This memo sets out a search for the pressure giving Sr2H2BrCl (P4mm) a minimum optical phonon frequency of 109 cm⁻¹ within 1 cm⁻¹, using PET-OMAD-S calculations in UPET. Runs are limited to 0, 4, 8, 12 and 16 GPa, and no intermediate settings are available.

The initial run was made at 4 GPa and gave 98 cm⁻¹. The value is below the target. With only one point the direction is unknown, so we tried 12 GPa, which gives 111 cm⁻¹. The results at 4 GPa and 12 GPa straddle the target. A run at 8 GPa, in between, gives 106 cm⁻¹. The target of 109 cm⁻¹ falls between the results for the neighbouring settings 8 GPa and 12 GPa. Neither is within tolerance, so the search closes with no setting found. The best available is 12 GPa at 111 cm⁻¹, and a straight-line estimate puts the target near 10.4 GPa.